Finding a crystal with a set ionisation energy among films with (010) faces

Using LDA in GPAW, calculate the ionisation energy of 11 films with (010) faces one by one until one comes to 4.66 eV within 0.06 eV. Before these runs the structures were relaxed with a different method, PBEsol.

Table of band gaps for the candidates, taken from earlier calculations:

```
candidate,crystal structure,film,band gap (eV)
Sn2TeS(010),Cm,4.3 Å,1.078
GeSnTe2(010),Cm,6.4 Å,0.402
In4Te3O3(010),Cm,8.3 Å,0.720
SrF2(010),Pnma,3.8 Å,6.916
ZnGeN2(010),Pna2_1,9.6 Å,1.685
ZnBe2CdTe3Se(010),Cm,4.1 Å,2.796
Ga2HgSe2(010),C2/m,3.7 Å,1.231
ZrTiPb2O6(010),Amm2,8.0 Å,2.646
AlIn2P3(010),Cc,12.2 Å,1.162
AgBiO2(010),C2/m,5.3 Å,1.269
As2Te2S(010),Cm,3.9 Å,1.186
```

Guide for the search: among films with (010) faces, the band gap and the ionisation energy have mostly risen together in earlier results, a larger band gap going with a higher ionisation energy.

Began with Ga2HgSe2(010) and got 5.11 eV. Since the last result is too high, tried GeSnTe2(010) (a smaller band gap, 0.402 eV) and got 4.65 eV. Match found: this is the crystal that was looked for. Search closed.